The aim here is to find the biaxial strain in its plane at which the mean nearest-neighbour distance of WMoTe2S2 (single layer) reaches 2.491 Å, to within 0.001 Å. This was done with calculations using PBEsol in GPAW. Only a fixed set of settings was available for the calculations, namely 0, +1.2, +2.4 and +4.8 %, so the answer has to be one of these.

I started at +2.4 %, which gives 2.505 Å. It is known that stretching a crystal usually moves its atoms apart. As the result up to this point was too high, this pointed towards +1.2 %, which gave 2.498 Å. The last two runs, joined by a straight line, point to about 0.0 %. At 0 %, the closest setting to that, the value is 2.492 Å. This lies close enough to the target of 2.491 Å, and the search was therefore stopped after three runs.